## Number of layers required for a given band gap of MoTeSe (R3m)

The objective is a band gap of 0.69 eV for MoTeSe (R3m), to within 0.07 eV, by adjusting the number of layers. Each run is an LDA calculation in SIESTA. Prior to these calculations, all structures were relaxed with PBE+D3(BJ). Only the following settings can be evaluated: 1, 2, 3 and 5 layers.

At 3 layers, the initial run gives 0.21 eV. The result lies below the target. To establish the direction, a second run is carried out at 1 layer, which yields 1.39 eV.

The target lies between the results at 1 layer and 3 layers, so the next run is made at 2 layers, between the two. It gives 0.72 eV. This is within the tolerance of the target, and the search ends.